At what strain along [100] under uniaxial stress does the transverse strain of Al2Ga2AsP3 (Pm) reach 0.14 %, within 0.03 %? We answer this with GFN1-xTB calculations in tblite. Calculations can only be run at the following settings: -1.6, -0.8, +0.8 and +1.6 %.

The first run, at +1.6 %, gives -0.27 %.

The current value is too low. As a crystal that is stretched in one direction usually shrinks across it, -0.8 % is the sensible next step, and it gives 0.14 %. That is within the tolerance of the target, so the search stops here.